This page records a search for the share of Al replaced by Ga that gives AlPt (P2_13) a lattice parameter a of 4.901 Å, within 0.001 Å. All runs were made with MACE-MPA-0 in MACE 0.3.16. The runs are restricted to 0, 6.25, 12.5 and 25 %.

First, 6.25 % is tried. This gives 4.899 Å. The value is too low. Since the direction is not yet known, 0 % is tried next, and 4.895 Å is obtained. Since the last step was in the wrong direction, the next run is made at 25 %, where 4.908 Å is found. The last two runs are joined by a straight line, which meets the target at about 11.5 %. The nearest setting, 12.5 %, gives 4.902 Å. The result lies close enough to the target, and no further runs are needed. In total, four runs were made.

A complete list of the runs described above is given in the following table, in order of execution.

```
share replaced (%)	a (Å)
6.25	4.899
0	4.895
25	4.908
12.5	4.902
```